Searching sheets that contain indium for a wanted minimum direct gap

I am looking for a crystal among 12 sheets that contain indium whose minimum direct gap is 1.56 eV, within 0.03 eV. Each candidate is calculated in turn with LDA in SIESTA. Earlier calculations already give the mean nearest-neighbour distance for every candidate. These values are collected in the following table.

| candidate | form | mean nearest-neighbour distance (Å) |
|---|---|---|
| Ga2In2SeS3 | 2 layers | 2.389 |
| In4Te2SeS | single layer | 2.647 |
| InSe | single layer | 2.636 |
| GaInTe2 | single layer | 2.663 |
| InS | 4 layers | 2.517 |
| Ga3In3Te2Se4 | single layer | 2.541 |
| ScInTe3 | single layer | 2.850 |
| In2Te5 | 2 layers | 2.813 |
| In2S3 | single layer | 2.564 |
| InTe | parallel, Te over Te | 2.783 |
| InBiTe2S | single layer | 2.863 |
| InSb3Te6 | 2 layers | 2.982 |

Earlier results for sheets that contain indium show that those with a larger mean nearest-neighbour distance mostly have a smaller minimum direct gap. This guides the choice of the next candidate. The first candidate is InSb3Te6, and its minimum direct gap comes out as 0.47 eV. Too low, so I pick InS, whose mean nearest-neighbour distance is smaller at 2.517 Å. Its result is 1.03 eV. Since the value is too low, a smaller mean nearest-neighbour distance is needed. Ga2In2SeS3 has 2.389 Å and gives 1.57 eV. With this, the crystal that meets the target of 1.56 eV is found, and the search ends.